The question was which of 11 crystals that contain antimony had a formation energy of -0.788 eV/atom, within 0.060 eV/atom. I calculated the formation energy for one candidate at a time with PBE+U in VASP. The volume per atom of each candidate was already known from earlier calculations:

| candidate | volume per atom (Å³) |
|---|---|
| Cs2Co2Sb2O7 (C2/m) | 21.48 |
| Ni6SbPO12 (F-43m) | 10.44 |
| RbNiSbO4 (R-3) | 17.70 |
| Cs2V2Sb2O7 (P-3m1) | 22.52 |
| Sr2FeSb2O8 (C2/m) | 18.02 |
| EuPd2Sb2 (P4/nmm) | 23.69 |
| Eu3GaSn2Sb (Cmce) | 34.01 |
| Gd2Mn3Sb4S12 (Cm) | 21.95 |
| La2MnSbO7 (Imma) | 13.82 |
| CrCo2SbO6 (Cmcm) | 13.58 |
| Gd5Al2Sb6 (Pbam) | 28.34 |

I relied on a trend seen in earlier results for crystals that contain antimony: a larger volume per atom mostly came with a higher formation energy.

The search began with Cs2Co2Sb2O7, for which I got -1.659 eV/atom. That was too low, so I took a crystal with a larger volume per atom next: Gd5Al2Sb6, with a volume per atom of 28.34 Å³. It gave -0.766 eV/atom. The result was within the tolerance, so the search among the crystals ended here after two runs.